Dependence of the band gap of H4C8N (P-1) on the pressure and search for a target value

For H4C8N (P-1), the pressure is sought at which a band gap of 1.528 eV is obtained, with a tolerance of 0.010 eV. All runs were carried out with r2SCAN+D3(BJ) in the unnamed code. Runs are possible at 0, 1, 2 and 3 GPa only, and no other settings were considered.

The search is started at 2 GPa, which yields 1.324 eV. As the value is too low and one run gives no indication of the direction to take, the calculation is repeated at 3 GPa, yielding 1.249 eV. The last two runs define a straight line that meets the target near -0.7 GPa. The closest setting that can be used is 0 GPa, which gives 1.528 eV. The target value, 1.528 eV, is thus reached within the tolerance, and the search was stopped.